**Identifying a crystal with the required maximum zone-centre phonon frequency without LO shift among crystals that contain germanium**

The aim is to identify which of 9 crystals that contain germanium has a maximum zone-centre phonon frequency without LO shift of 135.80 cm⁻¹, within 9.00 cm⁻¹. The maximum zone-centre phonon frequency without LO shift is calculated for one candidate at a time, using rVV10 in the unnamed code.

Each candidate is listed below together with its mean atomic mass, which is already known.

| candidate | mean atomic mass (u) |
|---|---|
| Sc2Ge2S5 (P-3m1) | 44 |
| Ge2SeS (Pmn2_1) | 64 |
| Cr2SiGeS6 (R3) | 40 |
| Sc2Ge2O5 (P-3m1) | 35 |
| GeSnS2 (Pmc2_1) | 64 |
| Cr2SiGeSe6 (R3) | 68 |
| Sc2Ge2Se5 (P-3m1) | 70 |
| InGeSb3S7 (P3m1) | 65 |
| Au2Ge2Te5 (P-3m1) | 131 |

Previous calculations on crystals that contain germanium show a tendency for the maximum zone-centre phonon frequency without LO shift to be lower when the mean atomic mass is higher. This tendency informs the choice of the next candidate.

For Sc2Ge2O5, the first crystal considered, the calculation gives 517.39 cm⁻¹. As the result is too high, a candidate with a higher mean atomic mass is taken next. For Au2Ge2Te5 (131 u), the calculation gives 141.14 cm⁻¹. This crystal meets the criterion, and no further candidates need to be examined.